This entry determines the biaxial strain in the (0001) plane at which the volume per atom of ZrMoN2 (P-6m2) reaches 10.98 Å³, within 0.01 Å³, using PBEsol calculations in VASP. The data cover the settings 0, +0.5, +1 and +1.5 % and no others.

Starting at 0 % yields 10.90 Å³. So far the result is too low, and stretching a crystal usually gives it more volume. The search therefore moves to +1 %, which gives 11.06 Å³.

A straight line through the last two runs reaches the target at about +0.50 %. The nearest available setting is +0.5 %, which gives 10.98 Å³. The search is complete after three runs, since the result lies within the tolerance.